Volume per atom of Pb4Se3S (P4/mmm) as a function of strain along [001] under uniaxial stress: locating a target value

For Pb4Se3S (P4/mmm), the strain along [001] under uniaxial stress is sought at which the volume per atom equals 28.480 Å³ within 0.050 Å³. The search uses r2SCAN as implemented in VASP. The set of permitted settings is limited to -4.5, -3, -1.5 and 0 %, and any run must use one of these.

A first calculation at -4.5 % returns 27.741 Å³.

The value so far is too low. Since stretching a crystal usually gives it more volume, the next setting lies on the side this indicates, and -1.5 % gives 28.459 Å³. That lies within tolerance of the target of 28.480 Å³, and the search stops after two runs.